The task is to find a crystal among 11 crystals of space group Cm that contain phosphorus whose band gap is 0.20 eV. A deviation of 0.04 eV is allowed. We calculate one candidate after another with PBE in VASP.

We already have the mean atomic mass of each candidate. The table shows these values.

| candidate | mean atomic mass (u) |
|---|---|
| GaIn5As4P2 | 83.79 |
| Al8In2Sb5P5 | 60.46 |
| GaIn4Sb4P | 104.70 |
| Ga8As7P | 69.58 |
| Al6PN5 | 21.91 |
| SrHfP6 | 56.49 |
| Ti2Tl2AsPSe10 | 87.51 |
| AlGa4Sb2As2P | 73.02 |
| Al4BP5 | 27.36 |
| Al4Ga2InAs6P | 60.19 |
| GaIn5Sb4P2 | 99.40 |

Earlier results for crystals of space group Cm that contain phosphorus show a trend. Those with a higher mean atomic mass mostly have a smaller band gap. We use this to choose the next candidate. The first calculation is for Ga8As7P. It gives 0.30 eV. The result is above the target. The next candidate should have a higher mean atomic mass. We take AlGa4Sb2As2P, whose mean atomic mass is 73.02 u. It gives 0.18 eV. The value agrees with 0.20 eV within the tolerance. So this crystal is the one we wanted.